It is asked which of 11 crystals of space group P2_1 that contain antimony has a mean nearest-neighbour distance of 2.25 Å, within 0.02 Å. The mean nearest-neighbour distance is calculated with PBE in VASP for one candidate at a time.

The candidates are listed below together with their mean atomic mass, which is already known.

| candidate | mean atomic mass (u) |
|---|---|
| Ru2BSb | 84 |
| InNiCuSb | 90 |
| InNi2Sb | 88 |
| Ni2SbPS2 | 56 |
| Os2BSb | 128 |
| Co2SbAsS2 | 63 |
| CsSbH2O4 | 40 |
| Al2GaSbN2 | 46 |
| Ru2Sb2TeS | 101 |
| MnAlFeSb | 65 |
| Fe2BSb | 61 |

For crystals of space group P2_1 that contain antimony, a higher mean atomic mass has mostly been found to go with a larger mean nearest-neighbour distance in earlier results, and the choice of the next candidate is guided accordingly. For the first candidate, Ru2Sb2TeS, the calculation gives 2.51 Å. Since the value exceeds the target, a candidate with a lower mean atomic mass is chosen, namely Ru2BSb (84 u). The calculation yields 2.26 Å. The result lies within the tolerance of the target, so this is the crystal that was looked for, and the search is concluded after two runs.